Search over pressure for SiPbS4 (I-4). Goal: band gap 1.54 eV ± 0.06 eV. Each run uses GLLB-SC in GPAW. Before these calculations, all structures had been relaxed with PBEsol. The available settings are limited to 0, 1.5, 3 and 6 GPa.

Starting at 0 GPa, the calculation gives 1.86 eV. Run one sat at the edge of the available settings and came out too high. With one side left to search, 1.5 GPa is next. Result: 1.52 eV. The target was 1.54 eV. This result is within tolerance, and the search stops here.